Tuning the mean nearest-neighbour distance of NaCl (rock salt) by biaxial strain in the (110) plane

This section determines the biaxial strain in the (110) plane for which the mean nearest-neighbour distance of NaCl (rock salt) is 2.816 Å within 0.001 Å. All runs use PBEsol in Quantum ESPRESSO 7.5. Runs are available at 0, +0.75, +1.5 and +2.25 % and at no intermediate or further settings.

Starting at 0 %, the calculated value is 2.805 Å. The result so far is too low. Since stretching a crystal usually moves its atoms apart, the next run used +1.5 %, which gave 2.812 Å. A straight line through the last two runs reaches the target at about +2.36 %. The nearest available setting is +2.25 %, which gives 2.816 Å. This is sufficiently close to the target of 2.816 Å, so the search ends after three runs.

The runs described above are listed in the following table in order of execution.

| strain (%) | mean nearest-neighbour distance (Å) |
|---|---|
| 0 | 2.805 |
| 1.5 | 2.812 |
| 2.25 | 2.816 |